Which of 12 films that contain lutetium has a density of states near the Fermi level of 0.240 states/eV per atom, within 0.060 states/eV per atom? Candidates are calculated one after another with PBEsol, run in the unnamed plane-wave code.

Values of mean nearest-neighbour distance from earlier calculations are given for each candidate in the table below.

```
candidate          crystal structure                     film  mean nearest-neighbour distance (Å)
LuZr(010)                         Cm                    4.9 Å                                3.032
La2Lu3Sc(11-20)                    –  11 Å, Sc at the surface                                3.338
ThLuAl6(11-20)                 P-6m2                   12.6 Å                                2.804
LuS(001)                   rock salt                   13.3 Å                                2.602
Ba2LuCu3O6(101)               P4/mmm                    3.6 Å                                1.987
LuC2(100)                     I4/mmm                    3.5 Å                                1.657
LaLu(11-20)                        –  11 Å, La at the surface                                3.401
Lu2AlGaB8(010)                  Amm2                   13.8 Å                                1.952
LuNi4P2(001)                P4_2/mnm                    7.1 Å                                2.284
LaLuSe2(110)                       –   8 Å, Lu at the surface                                2.838
CaLa2Lu3(11-20)                    –  11 Å, Ca at the surface                                3.345
Lu4Zn2CuIr(10-10)               R-3m                    6.9 Å                                2.787
```

The choice was guided by earlier results for films that contain lutetium: where the mean nearest-neighbour distance is larger, the density of states near the Fermi level is mostly higher as well.

For LaLuSe2(110), taken first, the density of states near the Fermi level is 0.659 states/eV per atom. The value lies above the target. A smaller mean nearest-neighbour distance is therefore sought, and LuNi4P2(001), at 2.284 Å, gives 0.863 states/eV per atom. The result for LuNi4P2(001) moved away from the target, against the rule of thumb. So the mean nearest-neighbour distance is not all that counts. The search continues. To bring the result down, LuC2(100) is calculated next, with a smaller mean nearest-neighbour distance of 1.657 Å. It gives 0.251 states/eV per atom. The crystal sought has been found.